# Target density for BiFeO3 (R3c): search over the pressure

It is to be determined at which pressure a density of 8.443 g/cm³ ± 0.030 g/cm³ is obtained for BiFeO3 (R3c). PBE calculations are run in Quantum ESPRESSO for this. Runs can be performed at the following settings only: 0, 2, 4 and 8 GPa.

At 0 GPa, a value of 8.130 g/cm³ is found in the first run.
Because pressure raises the density, a value that is too low indicates on which side the next setting should lie. The setting 4 GPa was taken and yielded 8.448 g/cm³.
The target of 8.443 g/cm³ is reached within the tolerance. No further settings were tried.
By interpolation between runs, the exact value of 8.443 g/cm³ corresponds to about 3.94 GPa.